At which strain along [001] under uniaxial stress does the density of SnSe (rock salt) reach 5.834 g/cm³, within 0.007 g/cm³? Calculations with PBE in the unnamed code answer this. Only the settings -1.5, -0.75, 0, +0.75 and +1.5 % are available for calculation.

Starting at 0 %, we get 5.910 g/cm³.

So far the result is too high, and physics points the way: stretching a crystal usually lowers its density. The search therefore tries +1.5 % and obtains 5.838 g/cm³.

The value of 5.838 g/cm³ at +1.5 % meets the target, so we stop here, after two runs.